Which of 12 crystals of three elements has a formation energy of −2.971 eV/atom, within 0.100 eV/atom? To answer this, candidates are calculated one after another using vdW-DF-C09 in SIESTA. The volume per atom of each candidate is known from earlier calculations and is listed below.

```
candidate                  volume per atom (Å³)
CaSiF6 (Fm-3m)                            15.26
Ga2TeSe (R3m)                             27.62
LaGaO3 (cubic perovskite)                 11.72
Ba3Al2Sn2 (Immm)                          34.63
YIn2N3 (Immm)                             13.43
FePTe3 (C2/m)                             24.30
SrCaSn (Pnma)                             33.73
Zn3TeSe2 (I-4m2)                          25.02
HfPtSe4 (P2/m)                            22.70
Cu3AsSe4 (I-42m)                          22.13
ZrWSe4 (P3m1)                             22.12
SrHfPt2 (Amm2)                            20.97
```

Earlier results for crystals of three elements show that those with a larger volume per atom mostly have a higher formation energy, and this guides the choice of candidates. A first calculation, for HfPtSe4, returns −0.785 eV/atom. With the value above the target, a candidate with a smaller volume per atom is needed, and LaGaO3 (11.72 Å³) gives −3.017 eV/atom. This crystal is therefore the one being looked for.